The question is which of 10 crystals of space group R-3m that contain silver has an elastic constant C12 of 35 GPa, within 2 GPa. We calculate the elastic constant C12 for one candidate at a time, with PET-OMat-S in UPET 0.3.1.

The following table gives, for each candidate, the formation energy as found in earlier calculations.

```
candidate   formation energy (eV/atom)
Li4InAgGe2                     -0.2627
Al7Ag                          -0.0118
Sc2AlAg5                       -0.2600
Mn2GaAg4Pb                      0.1939
AlGaAg                          0.0117
Li4InAgSi2                     -0.1425
Li4InAgPb2                     -0.2688
Mn2GaAg4Sn                      0.1156
Li4InAgSn2                     -0.3246
BaAlAg2                        -0.2624
```

The choice is guided by earlier results for crystals of space group R-3m that contain silver. In those, crystals with a higher formation energy mostly show a higher elastic constant C12.

1. The first calculation, for Li4InAgSn2, gives 25 GPa.
2. We are below the target and go to a higher formation energy: the calculation for Sc2AlAg5, with a formation energy of -0.2600 eV/atom, yields 71 GPa.
3. From a linear estimate through the two most recent results, the target should lie at a formation energy of about -0.3106 eV/atom. The next candidate is Li4InAgPb2, with -0.2688 eV/atom, and it gives 24 GPa.
4. Too low. The next candidate should have a higher formation energy, so we take BaAlAg2, whose formation energy is -0.2624 eV/atom. Result: 36 GPa.

The search is complete: this is the crystal we were after, found after four runs.